## Finding the pressure that gives ZrTeH2O6 (R-3) a chosen band gap

We want to find the pressure at which ZrTeH2O6 (R-3) has a band gap of 2.498 eV, within 0.020 eV. To find it, we use calculations with PBE, carried out in VASP. Calculations are available only at the following settings: 0, 4, 8 and 16 GPa.

A first run at 8 GPa yields 2.730 eV.

This lies above the target. To learn which way the value moves, we add a run at 0 GPa, and it gives 2.500 eV.

This lies close enough to the target, and we stop here.